We searched for the biaxial strain in the (001) plane at which Ca2SiO4 (Pnma) had a band gap of 5.97 eV, allowing a deviation of 0.01 eV. All runs used HSE06@PBE in GPAW 26.7.0. All structures had been relaxed with r2SCAN before we ran the calculations described here. We restricted ourselves to -4.5, -3, -1.5 and 0 %, because no calculations could be carried out at any other setting.

At -1.5 %, the first calculation gave 6.06 eV. We were above the target and did not yet know the direction, so we tested 0 %. The result was 5.97 eV. This met the target of 5.97 eV within the tolerance, so we stopped.